The aim of this search is to identify, among 13 films with (101) faces, one whose ionisation energy equals 6.26 eV to within 0.10 eV. Each candidate was calculated individually with the unnamed plane-wave code at the PBEsol level.

The table below gives the band gap of each candidate, taken from earlier calculations.

```
candidate       crystal structure                    film  band gap (eV)
ZrO2(101)                       –  15 Å, O at the surface          3.608
Ba3Lu2O6(101)              I4/mmm                   8.4 Å          2.727
SrCu2S2(101)               I4/mmm                  10.7 Å          0.692
HfGeO4(101)                I4_1/a                   8.8 Å          3.319
BeO(101)                 P4_2/mnm                   9.3 Å          5.571
SiO2(101)                P4_12_12                  12.3 Å          5.571
NaMgAs(101)                P4/nmm                  11.2 Å          0.508
Sr3Al2O6(101)              I4/mmm                   7.4 Å          2.451
LaZnPO(101)                P4/nmm                   7.3 Å          1.081
Bi2TeO2(101)               I4/mmm                  11.4 Å          0.575
SrAlGaS4(101)              P4/nbm                   9.2 Å          2.435
ZnGa2S4(101)                I-42m                   9.3 Å          2.057
SrAlGaSe4(101)             P4/nbm                   4.8 Å          2.287
```

The choice of the next candidate draws on earlier results for films with (101) faces, in which a larger band gap was mostly accompanied by a higher ionisation energy.

The calculation for NaMgAs(101), the first candidate, gives 4.83 eV. Since the result is too low, a candidate with a larger band gap was selected, namely ZnGa2S4(101) (2.057 eV), which gives 6.28 eV. This is the crystal sought, identified after two runs.